The aim is to find, among 15 crystals that contain tantalum, a crystal whose density of states near the Fermi level is 0.41 states/eV per atom to within 0.05 states/eV per atom. Candidates were calculated one after another using MS2 in VASP 6.6.1.

The following table lists the mean nearest-neighbour distance of each candidate, taken from earlier calculations.

| candidate | mean nearest-neighbour distance (Å) |
|---|---|
| TaIr3 (Cu3Au type) | 2.74 |
| TaNbW2 (P4/mmm) | 2.78 |
| TaMo (P4/nmm) | 2.75 |
| TaAl3Ni2 (P4/mmm) | 2.53 |
| Ta3Pd (Pm-3n) | 2.64 |
| TaRuPb2O6 (P4/mmm) | 2.12 |
| Ta3Ga (Pm-3n) | 2.64 |
| TiTaRu2 (P4/mmm) | 2.66 |
| HfTaNbN3 (P3m1) | 2.20 |
| TaSiC2 (Pmm2) | 1.82 |
| Ta3Nb5 (Pmmm) | 2.84 |
| TaN (WC type) | 2.22 |
| ZrTa3C4 (Cmmm) | 2.23 |
| ZrTa3C4 (Pm-3m) | 2.25 |
| TaMo (CsCl type) | 2.77 |

In earlier results for crystals that contain tantalum, crystals with a larger mean nearest-neighbour distance have mostly shown a higher density of states near the Fermi level. This observation is used to choose among the candidates.

The first candidate is TaMo (CsCl type), whose density of states near the Fermi level comes out as 0.59 states/eV per atom. The next candidate is Ta3Pd, selected for its smaller mean nearest-neighbour distance of 2.64 Å, since the previous value was too high. Its result is 1.05 states/eV per atom. The result for Ta3Pd does not follow the expected trend and moves away from the target. The mean nearest-neighbour distance is therefore only a partial guide, and further candidates are considered. As the result exceeds the target, the search moves to a smaller mean nearest-neighbour distance. The next candidate, HfTaNbN3 (2.20 Å), yields 0.40 states/eV per atom. This crystal meets the target within the tolerance and is the one sought.